## Finding the strain along [1-100] under uniaxial stress that gives ZrS2 (CdI2 type) the right minimum direct gap

The question is which strain along [1-100] under uniaxial stress gives ZrS2 (CdI2 type) a minimum direct gap of 1.439 eV, within a tolerance of 0.006 eV. Each step is a calculation with LDA, carried out in Elk. All values refer to crystal structures that were relaxed beforehand with HSE06+D3. Runs are available at 0, +0.5, +1 and +1.5 % and at no other settings.

To begin with, a run at 0 % gives 1.554 eV. The search began at the edge of the range, where the result turned out too high. That narrowed the options to settings on one side only, and the following run, with +0.5 %, gives 1.517 eV. On a linear estimate, the target lies at about +1.55 %. The nearest setting that can be used is +1.5 %, and it gives 1.443 eV. With 1.443 eV at +1.5 %, the target is met, and the search ends after three runs.

Gathered in one place, the runs look like this, listed from first to last.

```
strain (%)  minimum direct gap (eV)
0                             1.554
0.5                           1.517
1.5                           1.443
```